### Search over biaxial strain in the (0001) plane for a set elastic constant C11 of AlInO3 (R3m)

The question is which biaxial strain in the (0001) plane brings the elastic constant C11 of AlInO3 (R3m) to 282.40 GPa, within 4.00 GPa. Calculations with PBEsol in Quantum ESPRESSO answer it. The available settings are -2.4, -1.2, 0, +1.2 and +2.4 %. No others can be run.

At 0 %, the first result is 304.65 GPa.

Too high. A probe at +1.2 % is needed to find the direction. It yields 283.38 GPa. The result lies within the tolerance. No further runs are needed.